### Selecting a crystal by elastic constant C33 from among crystals that contain nitrogen

Which of the 11 crystals that contain nitrogen has an elastic constant C33 of 362.45 GPa, to within 10.00 GPa? The elastic constant C33 is calculated for one candidate at a time with SevenNet-l3i5 in SevenNet 0.13.0. Values of volume per atom from earlier calculations are available for all candidates:

```
candidate   structure  volume per atom (Å³)
AlGa4InN6        P3m1                 12.23
MgGeN2           R-3m                  9.79
InBN2            P3m1                 10.81
TiMoCN         P4/mmm                 10.00
GaCu2IN2        I-4m2                 14.09
Ti2NbCr2N5        R3m                  9.54
Al5GaN6            R3                 10.80
MnAg2N2         P-3m1                 12.12
ZrHf2NbN4       I-4m2                 11.66
Ga7As5N2          R3m                 20.03
GeSn2N4         I-42d                 13.01
```

In earlier results for crystals that contain nitrogen, crystals whose volume per atom is larger mostly have an elastic constant C33 that is lower. This trend steers the search.

1. We begin with GaCu2IN2, which gives 140.11 GPa.
2. As the value falls short of the target, a crystal with a smaller volume per atom is chosen next. This is TiMoCN, at 10.00 Å³, and the result is 670.92 GPa.
3. A straight line through the last two results puts the target at a volume per atom of about 12.38 Å³. Of the remaining candidates, AlGa4InN6 comes closest (12.23 Å³), and it gives 317.20 GPa.
4. The last two results, joined by a straight line, indicate a volume per atom of around 11.94 Å³. The closest candidate still available is MnAg2N2 (12.12 Å³). Its result is 172.98 GPa.
5. The rule of thumb fails for MnAg2N2, whose result lies further from the target. The volume per atom alone does not decide the outcome, and the search carries on. As the value falls short of the target, a crystal with a smaller volume per atom is chosen next. This is Al5GaN6, at 10.80 Å³, and the result is 355.60 GPa.

This crystal meets the target of 362.45 GPa, which concludes the search after five runs.